We want the strain along [100] under uniaxial stress at which the minimum direct gap of Si3Ge3N8 (C2) reaches 2.831 eV, within 0.010 eV. PBE calculations in CP2K answer this. We restrict the search to the settings we can compute, which are 0, +1.2, +2.4 and +3.6 %.

The first run, at 0 %, gives 2.860 eV. The first run used a setting at one end of the range and gave a value that is too high. Only settings on one side remain. The next run therefore uses +1.2 %, which gives 2.809 eV. Two neighbouring settings, 0 % and +1.2 %, enclose the target of 2.831 eV. Still, both results miss the tolerance, and no setting lies between them. We take +1.2 % as the closest, at 2.809 eV. The straight-line estimate for the target is about +0.7 %.